## Finding the biaxial strain in the (0001) plane that sets the minimum direct gap of Al5InN6 (P3m1)

We look for the biaxial strain in the (0001) plane that brings the minimum direct gap of Al5InN6 (P3m1) to 1.372 eV. A deviation of 0.020 eV is allowed. The method is LDA, in Quantum ESPRESSO. All structures had been relaxed with r2SCAN first. That is a different method from the one used here. The choice of setting is limited to -3, -2, -1 and 0 %.

Start at −2 %. The result is 1.257 eV. This is below the target. With only one run, the direction is unclear. So we also run at −1 %. The result is 1.364 eV. That is close enough. The search took two runs.